Which of 16 crystals that contain germanium has a formation energy of −1.61 eV/atom, within 0.08 eV/atom? The formation energy is calculated with WC in SIESTA 5.4.2, one candidate at a time.

The volume per atom of each candidate is known from earlier calculations and is listed below.

```
candidate              volume per atom (Å³)
GeC2O6 (C222)                          10.6
Zr2HfGeS8 (C222)                       23.4
NaGe2 (CdI2 type)                      23.8
SiGe9 (R3m)                            23.1
GeO2 (P6_222)                          16.5
ScVSiGe (Pm)                           15.8
Sc2GeTe2Se2 (Imm2)                     25.8
GeSnO4 (I4_1md)                        11.2
GeP3 (R-3m)                            17.5
Ni2Pt2Si3Ge (Pm)                       13.9
GeTe (rock salt)                       26.5
In2SiGeO7 (Cm)                         12.5
SiGe2SnO8 (P-1)                         9.9
TaNb3Ge4Sb2As2 (I4mm)                  18.1
Zn2Ge (antifluorite)                   17.5
GeBi2Te2Se2 (I-4m2)                    30.7
```

The search is guided by a trend seen in earlier results for crystals that contain germanium: where the volume per atom is larger, the formation energy is mostly higher as well.

Starting with Zr2HfGeS8, the result is −1.17 eV/atom. To lower the result, a crystal with a smaller volume per atom is taken: TaNb3Ge4Sb2As2 (18.1 Å³). Its result is −0.36 eV/atom. This goes against the rule of thumb: the value for TaNb3Ge4Sb2As2 lies further from the target. Other factors besides the volume per atom play a part. To lower the result, a crystal with a smaller volume per atom is taken: SiGe2SnO8 (9.9 Å³). Its result is −1.92 eV/atom. A straight line through the last two results puts the target at a volume per atom of about 11.5 Å³. Of the crystals left, GeSnO4 comes nearest (11.2 Å³) and gives −1.58 eV/atom. The result lies within the tolerance, so this crystal is the one sought. The search took four runs.